Calculations with r2SCAN+D3(BJ)-ATM in the unnamed code are made, one candidate after another, to find which of 14 crystals of three elements reaches an elastic constant C44 of 127 GPa within 5 GPa. Previous calculations have established the volume per atom of all candidates. The values are collected in the table that follows.

```
candidate         volume per atom (Å³)
Au2BrF (I4_1md)                  22.19
In2SbP (P-4m2)                   29.86
HfTiS4 (P-3m1)                   20.97
SnSiO4 (P-42_1m)                  9.77
ZnSiN2 (P3m1)                    10.37
Sc4InN5 (I4/m)                   11.54
Mg2SeS (P-4m2)                   24.12
Ga3Sb2As (I-4m2)                 26.41
SnSeS (P3m1)                     24.86
ScInO3 (R3c)                     12.15
GaAlAs2 (P-4m2)                  22.58
In4SbP3 (P-43m)                  27.63
La3Te2S (I4/mmm)                 31.07
Al3Sb2As (P3m1)                  26.89
```

The selection is guided by a trend found earlier for crystals of three elements: those with a larger volume per atom tend to have a lower elastic constant C44. Ga3Sb2As is calculated first and gives 48 GPa. Being too low, this result points to a crystal with a smaller volume per atom. The choice falls on ScInO3 (12.15 Å³), which yields 78 GPa. Since the value is too low, SnSiO4 is calculated next, its volume per atom (9.77 Å³) being smaller. The result is 139 GPa. According to a linear estimate, a volume per atom of approximately 10.24 Å³ should meet the target. The nearest of the remaining crystals is ZnSiN2, whose volume per atom is 10.37 Å³, and the calculation gives 78 GPa. The search ends without a match. From the results so far and the rule that guided the search, the wanted crystal should have a volume per atom between 9.77 Å³ and 10.37 Å³. None of the untried candidates falls in that range. The closest result was that of SnSiO4, at 139 GPa.